# Worked example: the biaxial strain in the (110) plane at which ZrHf2NbO8 (P-4m2) reaches a given volume per atom

Here the biaxial strain in the (110) plane is varied until the volume per atom of ZrHf2NbO8 (P-4m2) lies within 0.020 Å³ of 10.630 Å³. Every run uses PET-OMAD-S and the program UPET 0.3.1. Only the settings -1, -0.5, 0, +0.5 and +1 % can be computed. Intermediate values are not available.

The opening run is made at -0.5 %, and it returns 10.700 Å³. As the current value is too high and stretching a crystal usually gives it more volume, the search moves to -1 %. This gives 10.620 Å³. This meets the target of 10.630 Å³ within the tolerance, and the search ends after two runs. To hit 10.630 Å³ exactly, interpolation between the runs points to a setting of about -0.937 %.